The aim is to find the strain along [001] under uniaxial stress at which HfCrFe2 (P4/mmm) attains a Fermi velocity of 1.776 ×10⁵ m/s, to within 0.010 ×10⁵ m/s. Calculations with PBE in GPAW provide the answer. Runs are available at -3.6, -2.4, -1.2 and 0 % and at no other settings.

At 0 %, the first calculation yields 2.041 ×10⁵ m/s. With the first run at the edge of the range and its value too high, every remaining candidate lies on one side. The search turns to -2.4 % and obtains 1.878 ×10⁵ m/s. Drawing a straight line through the two latest results puts the target near -3.9 %. At -3.6 %, the closest setting on offer, the result is 1.779 ×10⁵ m/s. This meets the target of 1.776 ×10⁵ m/s within the tolerance, so no further runs are needed.